## Searching among films with (110) faces that contain selenium for a crystal with a chosen ionisation energy

Calculations at the r2SCAN level in the unnamed plane-wave code are used here to find, one by one, which of 9 films with (110) faces that contain selenium has an ionisation energy of 3.48 eV, within 0.06 eV. Each candidate's mean nearest-neighbour distance, taken from earlier calculations, appears in the following table.

```
candidate        crystal structure                    film  mean nearest-neighbour distance (Å)
PdAsSe(110)                  P2_13                   4.3 Å                                 2.40
Sn3TeSe3S2(110)                  –  8 Å, Te at the surface                                 2.60
Pb2SeS(110)                   P2/m                  11.0 Å                                 2.80
PbSe(110)                rock salt                   8.6 Å                                 2.86
Rb2Se(110)            antifluorite                  11.5 Å                                 3.41
BaSe(110)                rock salt                  11.6 Å                                 3.23
CuBSe2(110)                  I-42d                   9.3 Å                                 2.11
BiAsSe(110)                   Pnma                   3.5 Å                                 2.56
HfCu2Se3(110)                 C2/m                   7.5 Å                                 2.38
```

For films with (110) faces that contain selenium, earlier results indicate that ionisation energy mostly falls where mean nearest-neighbour distance is larger. The search uses this to pick candidates.

The first candidate is PbSe(110), with an ionisation energy of 4.81 eV. Since the result is above the target, Rb2Se(110) is chosen next for its larger mean nearest-neighbour distance of 3.41 Å. Its result is 3.44 eV. This crystal is the one that was looked for, and the search ends here.